This search looks for the biaxial strain in the (0001) plane that brings the volume per atom of RuMo (WC type) to 14.895 Å³. A deviation of up to 0.020 Å³ is accepted. All runs use PBE in GPAW. The set of possible settings was limited to -0.8, 0, +0.8 and +1.6 %.

A first calculation at -0.8 % returns 14.567 Å³.

The result so far is too low. It is known that stretching a crystal usually gives it more volume. The next run therefore uses +0.8 %. It gives 14.892 Å³.

This is close enough to the target value of 14.895 Å³. The search therefore ends.